This study seeks the biaxial strain in the (001) plane that brings the minimum direct gap of AlInCdO4 (Imma) to 1.16 eV, within 0.01 eV, by means of optB86b-vdW calculations with VASP 6.6.1. The geometries used here were obtained from an earlier relaxation with PBE. In the present work, only the settings 0, +1.5, +3 and +4.5 % were accessible to calculation.

We begin at +3 %, which gives 1.23 eV. The first value is above the target, and a single point cannot show the trend. A run at 0 % therefore follows, giving 1.42 eV. The straight line through the preceding two runs meets the target at roughly +4.1 %. At the nearest available setting, +4.5 %, the result is 1.16 eV. This falls within the tolerance, and the search is accordingly concluded.

The table below lists each of the runs discussed, in the order of execution.

```
strain (%)  minimum direct gap (eV)
3                              1.23
0                              1.42
4.5                            1.16
```